Biaxial strain in the (001) plane required for a target volume per atom in Ga5SbAs2P2 (Cm)

The target is a volume per atom of 22.9 Å³ for Ga5SbAs2P2 (Cm), within 0.1 Å³, and the setting to be found is the biaxial strain in the (001) plane. All runs use PBEsol in VASP. Calculations can be run only at the following settings: -1, 0, +1 and +2 %.

A first run at +2 % gives 23.2 Å³. The value so far is too high. Since stretching a crystal usually gives it more volume, the next run moves to 0 %, which gives 22.6 Å³. Drawing a straight line through the last two results gives about +1.0 % for the target. The closest setting that can be run is +1 %. It gives 22.9 Å³. That result is close enough to 22.9 Å³, and the search stops.